# Adjusting the energy of the first bright exciton of Li2O (antifluorite) by varying the biaxial strain in the (110) plane

The question is at which biaxial strain in the (110) plane the energy of the first bright exciton of Li2O (antifluorite) reaches 5.922 eV, within 0.020 eV. Calculations with HSE06+BSE in VASP 6.6.1 provide the answer. Before the calculations, the structures were relaxed with r2SCAN. Calculations are available only at 0, +0.8, +1.6 and +2.4 %, so the search is confined to these settings.

Starting at +0.8 %, the calculation gives 6.099 eV. Since the value exceeds the target and one run gives no indication of direction, the next calculation is placed at 0 %, yielding 6.205 eV.

The straight line connecting the two latest results crosses the target at about +2.14 %, and the nearest available choice, +2.4 %, gives 5.883 eV. The target lies between the results at +0.8 % and +2.4 %, so the next calculation is made at +1.6 %, between them. It gives 5.992 eV. Between +1.6 % and +2.4 %, two adjacent settings among those available, the result passes through the target of 5.922 eV without either one falling within the tolerance. Of these, +2.4 % is closer, at 5.883 eV, and linear interpolation suggests the target would be met at about +2.11 %.